The problem is to find the biaxial strain in the (010) plane at which the band gap of TaNbIn2O8 (P2) reaches 3.461 eV, within 0.010 eV. Calculations with PBEsol in the unnamed plane-wave code are used to answer it. The admissible settings for a run are -1.5, -0.75, 0, +0.75 and +1.5 %. No other values can be treated.

At +0.75 %, the initial run gives 3.327 eV.

The result lies below the target. To learn in which direction to move, we make a second run at -0.75 % and obtain 3.425 eV.

From a linear estimate based on the last two runs, the target should be reached at about -1.30 %. The run at -1.5 %, the nearest possible setting, gives 3.463 eV.

This lies within the tolerance of the target, and the search ends here after three runs.